The band gap of 12 crystals of space group P-4m2 is calculated one by one with PBE0 (VASP 6.6.1) until one reaches 2.6 eV within 0.2 eV. Crystal structures were relaxed with PBE before these calculations.

Mean atomic mass of each candidate, already known:

```json
[
  {"candidate": "In2SbAs", "mean atomic mass (u)": 107},
  {"candidate": "HfTiO4", "mean atomic mass (u)": 48},
  {"candidate": "GaInAs2", "mean atomic mass (u)": 84},
  {"candidate": "HgPbSe2", "mean atomic mass (u)": 141},
  {"candidate": "MgMnTe2", "mean atomic mass (u)": 84},
  {"candidate": "SiSnC2", "mean atomic mass (u)": 43},
  {"candidate": "Hf3TiO8", "mean atomic mass (u)": 59},
  {"candidate": "GaInP2", "mean atomic mass (u)": 62},
  {"candidate": "GaInSb2", "mean atomic mass (u)": 107},
  {"candidate": "Zn2TeS", "mean atomic mass (u)": 73},
  {"candidate": "ScInN2", "mean atomic mass (u)": 47},
  {"candidate": "ZrHf3O8", "mean atomic mass (u)": 63}
]
```

Guide for the search: in earlier results for crystals of space group P-4m2, band gap mostly falls as mean atomic mass rises, a higher mean atomic mass going with a smaller band gap.

Start with ScInN2: 2.9 eV. Too high, so the search moves to a higher mean atomic mass. HfTiO4, with 48 u, gives 4.6 eV. HfTiO4 moved the result away from the target, against the rule of thumb. Mean atomic mass does not decide alone. Search continues. To bring the value down, we need a higher mean atomic mass. GaInAs2 has 84 u and gives 1.0 eV. Below target, so lower mean atomic mass next: Hf3TiO8, mean atomic mass 59 u, gives 4.5 eV. From the last two results, linearly, target at mean atomic mass ≈ 73 u. Zn2TeS comes closest with 73 u and gives 2.5 eV. This crystal fits. No further candidates checked.